The task is to find which of 13 single layers has an ionisation energy of 5.40 eV, within 0.07 eV. The ionisation energy is calculated for one candidate at a time with PBE+D3(BJ) in GPAW. For each candidate, the band gap from earlier calculations is given in the following table.

| candidate | band gap (eV) |
|---|---|
| ZrSn3Se8 | 0.243 |
| NiCl2 | 1.181 |
| HfPtSe4 | 0.604 |
| BiAsN2F2 | 2.336 |
| P2Se3 | 1.798 |
| TiSn2Se2S4 | 0.275 |
| Si2CO2 | 2.676 |
| SrIF | 4.604 |
| Hf4TiS10 | 0.650 |
| CuTe2Cl | 0.844 |
| BiSbS2I2 | 1.758 |
| PtTe2 | 0.631 |
| PtSn2Se4S2 | 1.001 |

Earlier results for single layers show that those with a larger band gap mostly have a higher ionisation energy. This guides the choice of candidates.

1. The first calculation, for PtTe2, gives 4.67 eV.
2. This is below the target, so a crystal with a larger band gap is taken next: P2Se3, with a band gap of 1.798 eV. It gives 5.44 eV.

The value is within the tolerance of the target, so this is the crystal that was looked for, and two runs were needed.